**Progress on adjusting biaxial strain in the (001) plane to bring the mean nearest-neighbour distance of Al2Mo (P4/mmm) to a target value**

We want to find the biaxial strain in the (001) plane at which the mean nearest-neighbour distance of Al2Mo (P4/mmm) comes to 2.658 Å, to within 0.002 Å, using r2SCAN calculations in the unnamed code. The calculations can be done at -1.5, -0.75, 0, +0.75 and +1.5 % and at no other settings.

The first run, at +0.75 %, gives 2.670 Å.

Our current value was too high. Physics helps here: stretching a crystal usually moves its atoms apart. That fixes the side of the next setting, 0 %, and the run there gave 2.658 Å.

That meets the target of 2.658 Å within the tolerance, which ends the search after two runs.